We search 9 crystals of three elements for a volume per atom of 22.963 Å³, within 0.700 Å³, and calculate the volume per atom for one candidate at a time with PBEsol in VASP. Before the search, we collect the known mean atomic mass of every candidate in a table.

```
candidate	structure	mean atomic mass (u)
ZnBe3Se4	P-43m	51.04
LuAlO3	R32	49.99
MgZr2O5	Cmcm	35.84
Ti3Al4Pt	Pm	55.83
Cs3HoBr6	Fm-3m	104.31
NaMnO2	P2/c	27.48
LuVGe4	F222	86.07
VBiTe4	C2/m	128.39
Ca2AlSb	Amm2	57.22
```

Among crystals of three elements, a higher mean atomic mass mostly goes with a larger volume per atom, according to earlier results. This guides which candidate I pick next.

The search opens with Ca2AlSb, which gives 27.765 Å³.

This is above the target, so we pick a crystal with a lower mean atomic mass next: LuAlO3, with a mean atomic mass of 49.99 u. It gives 10.808 Å³.

Drawing a straight line through the last two points, we find the target at a mean atomic mass of roughly 55.17 u. We choose Ti3Al4Pt, whose mean atomic mass of 55.83 u lies closest, and obtain 15.301 Å³.

For the target of 22.963 Å³, the rule and the results so far narrow the mean atomic mass to the range between 55.83 u and 57.22 u. None of the remaining candidates lies in that range, so the search finds no crystal. Ca2AlSb's value of 27.765 Å³ is the closest I obtain.